Which of 14 point defects in crystals that contain selenium has a change in volume per atom of −5.749 %, within 0.300 %? The change in volume per atom was calculated for one candidate at a time with PBE+D3(BJ) in VASP. Values of the distance to the site's neighbours from earlier calculations are available for all candidates and are shown in the table.

\begin{tabular}{lrrr}
\hline
candidate & crystal structure & defect & mean distance to neighbours (Å) \\
\hline
Se & P3\_121 & 11.1\% Br & 2.9056 \\
Hf4Se7S & Cm & Te-doped, cell of 24 atoms & 2.8758 \\
NbWSe2S2 & P-6m2 & 25\% N & 2.0437 \\
W3Se2S4 & P3m1 & Br-doped, cell of 36 atoms & 2.6423 \\
ZrTiSe2S2 & P3m1 & 12.5\% As & 2.6101 \\
WMoSe2S2 & P-6m2 & Br-doped, cell of 24 atoms & 2.6479 \\
As2Se3 & C2/m & S-doped, cell of 30 atoms & 2.5064 \\
Pt2Se3S & Pm & 25\% In & 2.6827 \\
WSeS & P-6m2 & Bi-doped, cell of 24 atoms & 2.6454 \\
GaInSe2 & P-6m2 & 25\% Ge & 2.5269 \\
Sn4Se3S5 & P3m1 & 8.33\% Bi & 2.8337 \\
Mo2Se3S & P3m1 & 12.5\% Nb & 2.5544 \\
Zr2HfSe4S2 & P3m1 & Bi-doped, cell of 36 atoms & 3.0530 \\
W4Se7S & P3m1 & Fe-doped, cell of 36 atoms & 2.4388 \\
\hline
\end{tabular}

Among point defects in crystals that contain selenium, a larger distance to the site's neighbours has in earlier results mostly gone together with a larger change in volume per atom, and the search makes use of this.

1. The first candidate is S-doped As2Se3, whose change in volume per atom comes out as −0.529 %.
2. The next candidate is NbWSe2S2 with 25% N, selected for its smaller distance to the site's neighbours of 2.0437 Å, since the previous value was too high. Its result is −5.905 %.

The result falls within the tolerance, so this crystal is the one that was looked for, and the search ends after two runs.